Screening crystals that contain cobalt for a target net spin moment per atom

Calculations with LDA in SIESTA, done for one candidate at a time, are used to find which of 8 crystals that contain cobalt has a net spin moment per atom of 1.54 μB, within 0.05 μB. All calculations use structures relaxed beforehand with r2SCAN. Listed below is the density of states near the Fermi level for each candidate, as found in earlier calculations.

| candidate | structure | DOS within 0.2 eV of the Fermi level (states/eV per atom) |
|---|---|---|
| ZrCoF6 | Fm-3m | 0.9 |
| Sr2CoWO6 | I4/m | 0.5 |
| FeCo4Ni4 | I4/mmm | 1.1 |
| FeCo3Ni | R3m | 1.2 |
| Co6NiPt | P-6m2 | 0.8 |
| HfCoPtSi2 | Cmme | 0.6 |
| Ga4CoIr3 | Im-3m | 0.5 |
| Co6NiRh | Pmm2 | 1.1 |

For crystals that contain cobalt, earlier results point to a trend: a higher density of states near the Fermi level mostly comes with a larger net spin moment per atom. The choice of candidates follows it.

Starting with Co6NiRh, the calculation gives 1.34 μB. With the value below the target, FeCo3Ni is tried next for its higher density of states near the Fermi level of 1.2 states/eV per atom. The result is 1.57 μB. With this crystal found, the search is complete after two runs.